Goal: find the share of Al replaced by Ga at which the density of AlAs (zinc blende) reaches 4.134 g/cm³, within 0.080 g/cm³. Calculations with PET-OMat-S+D3(BJ) in UPET 0.3.1 are used to answer this. We can run at 0, 25, 50, 75 and 100 %, with nothing in between.

At 100 %, the first calculation returns 5.229 g/cm³.

With the starting run at the edge of the range and its value too high, all remaining candidates lie on one side. Result for 50 %: 4.477 g/cm³.

A straight line through the last two runs reaches the target near 27 %. The nearest available setting is 25 %, which gives 4.096 g/cm³.

Close enough to 4.134 g/cm³. Done after three runs.

All runs described above are listed below in the order they were made.

| share replaced (%) | density (g/cm³) |
|---|---|
| 100 | 5.229 |
| 50 | 4.477 |
| 25 | 4.096 |